Among 13 crystals that contain lanthanum, we are looking for a band gap of 3.7 eV, within 0.2 eV, calculating one candidate after another with PBEsol in the unnamed plane-wave code. Each candidate's mean atomic mass is known in advance, and the list is below.

| candidate | structure | mean atomic mass (u) |
|---|---|---|
| LaWO4 | Cmmm | 64.46 |
| La2Se3 | P-3m1 | 102.95 |
| La2ScInO6 | P2_1/c | 53.36 |
| LaAuO3 | R-3c | 76.78 |
| LaCu2BiSe2O2 | P4mm | 83.12 |
| La2ScInO6 | C2/m | 53.36 |
| La2ScGaO6 | C2/m | 48.85 |
| LaSiO | R-3m | 61.00 |
| LaS | rock salt | 85.48 |
| La2O3 | P-3m1 | 65.16 |
| LaPt2Si2 | I4/mmm | 117.05 |
| LaY3N4 | Pm-3m | 57.71 |
| La2ZrPbO6 | R32 | 67.22 |

Earlier results for crystals that contain lanthanum show that those with a higher mean atomic mass mostly have a smaller band gap. We use this to guide the choice. We began with LaWO4, whose band gap comes out at 0.0 eV. The value is too low, so we went for La2ScGaO6, which has a lower mean atomic mass of 48.85 u. It gives 4.1 eV. To bring the value down to the target, we chose a crystal with a higher mean atomic mass, namely La2ScInO6 (P2_1/c) at 53.36 u. The result is 3.7 eV. The target of 3.7 eV is met by La2ScInO6 (P2_1/c), at 3.7 eV, and we stop there after three runs.